## Biaxial strain in the (001) plane needed to reach a target in-plane stress in BaTiO3 (I4/m)

Using r2SCAN in VASP, we determine at which biaxial strain in the (001) plane the in-plane stress of BaTiO3 (I4/m) comes to -2.48 GPa, within 0.20 GPa. The runs were limited to -2, -1, +1 and +2 %, and any answer has to be chosen from among these settings.

The search starts at -1 %, and the value there is -1.19 GPa. Because more stretching needs more tensile stress, a result that is too high tells us which side to search on. The next run uses -2 % and gives -2.48 GPa. The value is within the tolerance, which completes the search after two runs.